### Identifying one of the crystals that contain iridium with a specified density of states near the Fermi level

Of 14 crystals that contain iridium, the one whose density of states near the Fermi level equals 1.258 states/eV per atom to within 0.030 states/eV per atom is to be identified. Calculations are done singly, with PBE using CP2K 2026.2. Prior to these calculations, all structures had been relaxed using PBEsol.

The following table gives the known mean atomic mass of each candidate.

```
candidate           mean atomic mass (u)
Al5Ni2IrRu2 (P4mm)                 64.67
HfCoIr2Si4 (Pm)                    91.78
IrO2 (fluorite)                    74.74
Co2PtIr (C2/m)                    126.29
TiIr2W (P4/mmm)                   154.04
Co2NiIrSi4 (Pm)                    60.14
Al2Cd4AgIr (R3m)                  100.46
Ir3Mo (P6_3/mmc)                  168.15
AlIr2Si2 (P-3m1)                   93.52
Pd3Ir3Si2Ge (P-6)                 113.86
LaIr5 (P6/mmm)                    183.34
CoNi2IrSi4 (Pm)                    60.11
MnAl2Ir (P4/mmm)                   75.28
BaMgIrO4 (I4mm)                    59.69
```

Among crystals that contain iridium, a higher mean atomic mass has in earlier results mostly gone with a higher density of states near the Fermi level, and the selection is made accordingly. For Pd3Ir3Si2Ge, the first candidate, the calculation gave 0.687 states/eV per atom. The result falls short of the target. The next candidate is therefore LaIr5, whose mean atomic mass is higher at 183.34 u. Its result was 1.254 states/eV per atom. This identifies the crystal in question, and no further candidates were examined.